## A wanted Fermi velocity among crystals of space group P3m1

I look for a Fermi velocity of 4.68 ×10⁵ m/s, within 0.20 ×10⁵ m/s, among 11 crystals of space group P3m1. Each candidate is calculated separately with LDA in VASP.

The table gives the known mean atomic mass of every candidate.

| candidate | mean atomic mass (u) |
|---|---|
| HfTaCN | 96 |
| ZrTeSe | 99 |
| CdSiBi2 | 140 |
| Ge3C | 57 |
| Mo2GeC | 69 |
| PtTeSe | 134 |
| OsPbAsP | 126 |
| ZrWN | 96 |
| ZrNbN2 | 53 |
| MgVN2 | 26 |
| ZnCuO2 | 40 |

Previous results for crystals of space group P3m1 link mean atomic mass and Fermi velocity. Those with a higher mean atomic mass mostly have a higher Fermi velocity, and I choose on that basis. I start with MgVN2. Its Fermi velocity comes out at 1.25 ×10⁵ m/s. Below target. The next choice is ZrTeSe, with a higher mean atomic mass of 99 u, giving 4.47 ×10⁵ m/s. Too low a result was obtained, and the next candidate, OsPbAsP, was picked for its higher mean atomic mass of 126 u. Its result is 4.67 ×10⁵ m/s. This crystal fits, which ends the search.